The question is which of 13 crystals that contain oxygen reaches an elastic constant C33 of 221.28 GPa within 9.00 GPa. Calculations with SevenNet-0 in SevenNet address one candidate at a time. The table below lists the volume per atom of every candidate, taken from earlier calculations.

<table>
<tr><th>candidate</th><th>volume per atom (Å³)</th></tr>
<tr><td>Ni2O3 (R-3c)</td><td>9.54</td></tr>
<tr><td>KBa4P3O (I4/mcm)</td><td>30.29</td></tr>
<tr><td>Li2HfWO6 (R3)</td><td>11.06</td></tr>
<tr><td>NbO2 (rutile)</td><td>12.22</td></tr>
<tr><td>Zr2NbO6 (P-3m1)</td><td>11.09</td></tr>
<tr><td>In2O3 (R-3)</td><td>14.07</td></tr>
<tr><td>GaAgO2 (R-3m)</td><td>12.55</td></tr>
<tr><td>CoSnBi2O6 (R3)</td><td>13.90</td></tr>
<tr><td>Sr2WTeO8 (I-4)</td><td>15.45</td></tr>
<tr><td>Na2SeO (P31m)</td><td>20.29</td></tr>
<tr><td>NaLaSn2O6 (P4/mmm)</td><td>13.64</td></tr>
<tr><td>Nb2SnO6 (P-3m1)</td><td>11.91</td></tr>
<tr><td>WPb2TeO8 (I-4)</td><td>15.80</td></tr>
</table>

Among crystals that contain oxygen, a larger volume per atom mostly goes with a lower elastic constant C33, according to earlier results. The search uses this.

1. First candidate: Sr2WTeO8. Its elastic constant C33 is 88.29 GPa.
2. The value is too low. Ni2O3, with a smaller volume per atom of 9.54 Å³, comes next and gives 216.30 GPa.

This crystal is the one sought. Search complete.